Finding the share of Si replaced by C that gives Si3GeSn2N8 (Pm) the wanted lattice parameter a

Problem: at which share of Si replaced by C does the lattice parameter a of Si3GeSn2N8 (Pm) reach 7.8811 Å, to within 0.0200 Å? We answer this with PET-OMat-S+D3(BJ) calculations in UPET. Keep in mind that calculations are available only at 0, 33.3, 66.7 and 100 %, so the answer has to be one of these settings.

The first run, at 100 %, gives 7.6879 Å. A value that is too low at an extreme setting leaves only one direction open. Accordingly, 66.7 % was examined next, and it gave 7.7897 Å.

Drawing a straight line through the last two results, we expect the target at about 37 %. The nearest setting we can use is 33.3 %, and it gives 7.8888 Å. This is within the tolerance, so the search stops here.